Which of 11 crystals that contain mercury has a formation energy of −0.208 eV/atom, to within 0.020 eV/atom? To answer this, the formation energy is calculated with PBEsol in GPAW for one candidate at a time. Each candidate is listed below with its mean atomic mass, which does not need to be calculated.

```
candidate,structure,mean atomic mass (u)
HgPbTe2,P4/mmm,165.7
BeHg2SeS2,I-4m2,92.2
Hg4Te2SeS,Cm,146.1
MnBe3Au3Hg,R3,109.2
HgCdSe2,P-4m2,117.7
ZnHgAs,half-Heusler,113.6
BeHgS2,P6_3mc,68.4
CdHg2S3,Cm,101.6
ZnHgSiSe2S2,C2,73.7
Cu2HgGeTe3S,Cm,101.9
Mg3HgTe2S2,P3m1,74.1
```

In earlier results for crystals that contain mercury, the mean atomic mass and the formation energy mostly rise together, those with a higher mean atomic mass having a higher formation energy. This serves as a guide to the choice.

ZnHgSiSe2S2 is calculated first and gives −0.486 eV/atom. The result lies below the target. A candidate with a higher mean atomic mass is therefore selected, namely Cu2HgGeTe3S, at 101.9 u, and its calculation yields −0.144 eV/atom. The last two results, joined by a straight line, point to a mean atomic mass of about 96.6 u. This is best matched among the remaining candidates by BeHg2SeS2 (92.2 u), for which the value is −0.415 eV/atom. On a linear estimate, the target should be met at a mean atomic mass near 99.6 u. CdHg2S3, with a mean atomic mass of 101.6 u, is the nearest of the remaining crystals and gives −0.360 eV/atom. The search concluded without a result after four runs. Taken together with the guiding criterion, the computed values indicate a mean atomic mass between 101.6 u and 101.9 u for the sought crystal, but no untried candidate lies within that range. Of the crystals studied, Cu2HgGeTe3S came nearest, with −0.144 eV/atom.